## Searching crystals that contain indium for a given Young's modulus

We search 9 crystals that contain indium for a Young's modulus of 36.9 GPa, allowing 8.0 GPa. The candidates are calculated one after another with PET-OMat-S, using UPET. Earlier calculations give the volume per atom of each candidate, as listed in the table below.

| candidate | volume per atom (Å³) |
|---|---|
| AlInS3 (R3c) | 19.93 |
| AlIn4AsN4 (Imm2) | 16.90 |
| ZnInCdCuS4 (I-4) | 22.32 |
| Ga4In4Sb3As3P2 (C2) | 28.14 |
| InAlN2 (P4/mmm) | 11.02 |
| Sc4AlGaIn4N10 (Pm) | 11.65 |
| In3AsP2 (Cc) | 27.47 |
| Zr4In2FeCo2Ni (Amm2) | 17.20 |
| Cs3K9In2As6 (Pm) | 36.57 |

Among crystals that contain indium, a larger volume per atom mostly goes with a lower Young's modulus, according to earlier results. We use this to choose the next candidate.

First, In3AsP2 is calculated. The result is 75.4 GPa. This is too high, so the next candidate should have a larger volume per atom: Ga4In4Sb3As3P2, with 28.14 Å³. It gives 70.9 GPa. To bring the value down, we pick a crystal whose volume per atom is larger: Cs3K9In2As6, at 36.57 Å³. The result is 13.9 GPa. To summarize the outcome: the wanted crystal should have a volume per atom between 28.14 Å³ and 36.57 Å³, judging by the results and by the rule used throughout. None of the untried candidates lies there, so the search stops without a match. For reference, the closest value is 13.9 GPa, found for Cs3K9In2As6.